Which pressure yields the wanted lattice parameter a for HfGeO3 (Amm2)

At what pressure does HfGeO3 (Amm2) have a lattice parameter a of 3.9304 Å, within 0.0060 Å? PET-OMAD-S runs in UPET are used to find out. Runs are possible only at 0, 3, 6 and 9 GPa.

Starting at 6 GPa yields 3.9143 Å. The value so far is too low. Since pressure usually shortens the lattice parameters, the next setting is 3 GPa. It gives 3.9438 Å. The search ends without a match. Between the neighbouring settings 3 GPa and 6 GPa the target of 3.9304 Å is crossed, yet both results miss the tolerance. 3 GPa comes closest, at 3.9438 Å. Linear interpolation puts the target near 4.4 GPa.